The task is to find, among 11 crystals of space group R3m, one whose shear modulus equals 26 GPa within 1 GPa. Calculations with PET-MAD-S 1.6 in UPET are done one candidate at a time.

We begin with known results. Earlier calculations provide the mean nearest-neighbour distance of each candidate, as listed below.

```
candidate	mean nearest-neighbour distance (Å)
Zn4CdTe2S3	2.4092
Ba3Sr2Al9	3.0080
In5Sb2As2P	2.6629
Zn5Cd2Se7	2.4780
In7Sb6As	2.7867
CuGeAsTe	2.4516
Al7InP8	2.3771
Zn7Se3S4	2.3634
Si6GeSn3	2.4526
In2TeC	2.3693
Zn6CdTe4Se3	2.5518
```

Earlier results suggest a rule that holds for crystals of space group R3m. Where the mean nearest-neighbour distance is larger, the shear modulus is mostly lower. We follow this rule in choosing candidates.

First, CuGeAsTe is calculated. Its shear modulus is 24 GPa.

Too low. We move to a smaller mean nearest-neighbour distance and select Al7InP8, with 2.3771 Å. There the value is 44 GPa.

This is too high. The next candidate should have a larger mean nearest-neighbour distance. We take Zn4CdTe2S3, with a mean nearest-neighbour distance of 2.4092 Å. It gives 26 GPa.

The result matches the target of 26 GPa. This crystal is the one sought.